The question is which of 10 crystals of space group C2 has a density of 4.6 g/cm³, within 0.1 g/cm³. The density is calculated with PBE in the unnamed code, one candidate at a time.

For every candidate, the mean atomic mass is already available. The list follows.

| candidate | mean atomic mass (u) |
|---|---|
| Sc4SeS2O3 | 37.1 |
| YSc4GaN6 | 35.2 |
| AlInHgTe2Se2 | 107.9 |
| GaB6As | 26.2 |
| Ag3AuAs4O12 | 50.6 |
| CsNiAs2Te7 | 112.2 |
| V2In2S3O3 | 47.6 |
| Si3GeO8 | 23.7 |
| Li2PdO2 | 30.5 |
| LuB3O6 | 30.3 |

Earlier results for crystals of space group C2 show a trend. Those with a higher mean atomic mass mostly have a higher density. This trend guides the choice of candidates.

Candidate one is YSc4GaN6. Its calculated density is 4.9 g/cm³. This is too high. So a crystal with a lower mean atomic mass is next: Si3GeO8, with 23.7 u. It gives 2.6 g/cm³. The linear estimate for the mean atomic mass is about 33.7 u. Of the remaining crystals, Li2PdO2 is closest, at 30.5 u. The value is 4.7 g/cm³. The result is within the tolerance of the target. This crystal is the answer, found after three runs.